**PdPtTeSe3 (Pc): adjusting biaxial strain in the (001) plane to reach a chosen volume per atom**

At which biaxial strain in the (001) plane does the volume per atom of PdPtTeSe3 (Pc) come to 22.71 Å³, within 0.06 Å³? We answer this with rev-vdW-DF2 runs in VASP 6.6.1. We can run the calculations only at 0, +1, +2 and +3 %.

The run at +3 % gives 23.82 Å³. The current value is too high. Because stretching a crystal usually gives it more volume, the search continues with +1 % and gets 23.06 Å³.

Drawing a straight line through the last two points puts the target near +0.1 %. At 0 %, the nearest option, we obtain 22.69 Å³. The value is close enough to 22.71 Å³, so the search closes after three runs.